The volume per atom of Pb2TeS (R-3m) depends on the biaxial strain in the (0001) plane. Target: 30.987 Å³, tolerance 0.060 Å³. Each run is an r2SCAN calculation in VASP. Runs are possible at -1.5, 0, +1.5 and +3 % only.

Start at -1.5 %. Result: 30.076 Å³. Current result: too low. From physics, stretching a crystal usually gives it more volume. So the search moves to 0 %. Result: 30.518 Å³. A linear estimate puts the target near +1.6 %. The run at +1.5 %, the nearest available, gives 30.946 Å³. This is within the tolerance. The search ends after three runs.